Question for this entry: which of the 12 sheets that contain tin reaches an in-plane Young's modulus of 129.8 N/m (within 3.0 N/m)? Each candidate gets its own PET-OMat-S calculation in UPET.

I collected the mean nearest-neighbour distance of the candidates from earlier calculations:

| candidate | mean nearest-neighbour distance (Å) |
|---|---|
| SiSnCS | 2.02 |
| HfSnSeS3 | 2.58 |
| TiSn3SeS7 | 2.52 |
| SnSb2Te4 | 3.08 |
| Sn2SeS | 2.66 |
| SnPbCl4 | 2.90 |
| SnBiSbSe4 | 2.91 |
| SnC | 2.07 |
| Ge3SnC4 | 1.89 |
| GeSn2S6 | 2.48 |
| HfSn3Se2S6 | 2.61 |
| ZrSn3SeS7 | 2.57 |

I go by a trend among sheets that contain tin: a larger mean nearest-neighbour distance usually comes with a lower in-plane Young's modulus. For Sn2SeS, the first candidate, the result is 27.1 N/m. Below target. Next candidate: Ge3SnC4, mean nearest-neighbour distance 1.89 Å, which is smaller. It gives 128.7 N/m. That matches 129.8 N/m within tolerance, so I have my crystal.